Among 15 crystals that contain tin, one with a maximum zone-centre phonon frequency without LO shift of 601.7 cm⁻¹ (tolerance 30.0 cm⁻¹) is sought. Each candidate is calculated in turn at the SevenNet-l3i5 level in SevenNet.

Values of mean nearest-neighbour distance for each candidate, from earlier calculations, are listed below.

| candidate | structure | mean nearest-neighbour distance (Å) |
|---|---|---|
| TaInSn2O6 | P4/mmm | 2.1662 |
| Mg4ZnSnO6 | P2/m | 2.1445 |
| RbLaSn2O6 | I-42m | 2.2089 |
| GaAuPdSn | P3m1 | 2.7012 |
| TiGe2SnO6 | Amm2 | 1.9169 |
| NiPt2Sn | P4/mmm | 2.8057 |
| NiCuAg2Sn4 | C2/m | 2.6519 |
| Al2SnO5 | Pnma | 1.8214 |
| Ba2SrSn3O9 | P-3m1 | 2.2485 |
| ThCo2Sn2 | P4/nmm | 2.6605 |
| BaCaSn2O6 | Pmm2 | 2.1783 |
| Ca3Nb2SnO9 | P-3m1 | 2.1139 |
| Al4CdSnO8 | F-43m | 2.0051 |
| MgSnO3 | R-3 | 2.0662 |
| SiSnCO6 | P2 | 1.5281 |

In earlier results for crystals that contain tin, mean nearest-neighbour distance and maximum zone-centre phonon frequency without LO shift mostly change in opposite directions. Candidates are chosen accordingly.

Mg4ZnSnO6 is calculated first and gives 513.2 cm⁻¹.

Too low. Moving to a smaller mean nearest-neighbour distance, the next run is MgSnO3 (mean nearest-neighbour distance 2.0662 Å), with a result of 607.3 cm⁻¹.

With this result the target of 601.7 cm⁻¹ is met. This is the crystal sought.